**Selection of a crystal with a given effective hole mass from crystals of space group I-42m**

An effective hole mass of 0.330 mₑ, within 0.060 mₑ, is looked for among 13 crystals of space group I-42m. Candidates are calculated singly with PBE in VASP. From earlier calculations, the following values of minimum direct gap are available for the candidates:

```
candidate  minimum direct gap (eV)
Zr2HfTiO8                    3.520
NaLaHf2O6                    4.044
NaScHf2O6                    3.147
KNa2PS4                      2.640
LuYIn2O6                     1.849
SrCaZr2O6                    3.780
ZrHf2TiO8                    3.452
NaScZr2O6                    3.129
Zr3GeO8                      4.159
NaScTi2O6                    2.084
Si7Sn                        0.638
KLaZr2O6                     3.647
CaHf2PbO6                    3.400
```

The candidates were chosen with the help of a trend seen in earlier results for crystals of space group I-42m: where the minimum direct gap is larger, the effective hole mass is mostly larger as well.

The first candidate is NaScHf2O6, for which 1.248 mₑ is obtained.

The result is above the target. Si7Sn, whose minimum direct gap is smaller (0.638 eV), is calculated next, and 0.199 mₑ is obtained.

Since the value is too low, a larger minimum direct gap is looked for. NaScTi2O6 (2.084 eV) is chosen and gives 1.046 mₑ.

The value lies above the target, and a candidate with a smaller minimum direct gap is taken: LuYIn2O6 (1.849 eV), which gives 0.794 mₑ.

Search outcome: no match. According to the guiding rule and the values computed so far, the wanted crystal should have a minimum direct gap in the range 0.638 eV to 1.849 eV. No candidate left untested falls within this range. The closest value, 0.199 mₑ, was given by Si7Sn.